Selecting from crystals that contain antimony by density

Which of 9 crystals that contain antimony has a density of 7.05 g/cm³, within 0.07 g/cm³? We answer this one candidate at a time. Each calculation uses rVV10 in the unnamed plane-wave code. The mean atomic mass is known for all candidates. The table gives it.

```json
[
  {"candidate": "TiAl2GaSb2As2 (P-4m2)", "mean atomic mass (u)": 70.61},
  {"candidate": "ZrPtSb2Br2 (Pm)", "mean atomic mass (u)": 114.94},
  {"candidate": "In3GeSbSe7 (P3m1)", "mean atomic mass (u)": 90.97},
  {"candidate": "GeSnSb4S8 (C2/m)", "mean atomic mass (u)": 66.78},
  {"candidate": "SbBr3O (C2/m)", "mean atomic mass (u)": 75.49},
  {"candidate": "GeSnSb4Te4Se4 (Cm)", "mean atomic mass (u)": 107.48},
  {"candidate": "Al3Ga3Sb2N4 (P3m1)", "mean atomic mass (u)": 49.14},
  {"candidate": "PbSb2Te2S2 (R-3m)", "mean atomic mass (u)": 110.01},
  {"candidate": "SbS2 (C2/m)", "mean atomic mass (u)": 61.96}
]
```

For crystals that contain antimony, mean atomic masses and densities mostly rise together in earlier results. So a higher mean atomic mass points to a higher density. The choice follows this rule. The first candidate is In3GeSbSe7. Its density comes out as 5.71 g/cm³. Too low. The next candidate needs a higher mean atomic mass. We take ZrPtSb2Br2, at 114.94 u. The result is 7.01 g/cm³. This crystal fits. The search is complete after two runs.